# Finding the thickness of a hydrogen-capped film with (110) faces at which SnC (zinc blende) reaches a target band gap

The thickness of a hydrogen-capped film with (110) faces is sought at which the band gap of SnC (zinc blende) reaches 2.056 eV, within 0.060 eV. This is answered by calculations with PBE in GPAW. Runs are possible only at 3.6, 5.4, 7.2 and 9 Å.

First, 3.6 Å is tried. It gives 2.894 eV. Too high a value was returned by the first run. That run had been made at an extreme setting. For this reason the remaining candidates all lie on one side, and 5.4 Å is taken next. The result is 2.353 eV.

The direction was right, but the step was too short. The next run is made at 7.2 Å. The result is 2.047 eV. With this, the tolerance is met after three runs. No further runs are made.

The table below lists each run from the text above. The order is that in which the runs were made.

```
thickness (Å)  band gap (eV)
3.6                    2.894
5.4                    2.353
7.2                    2.047
```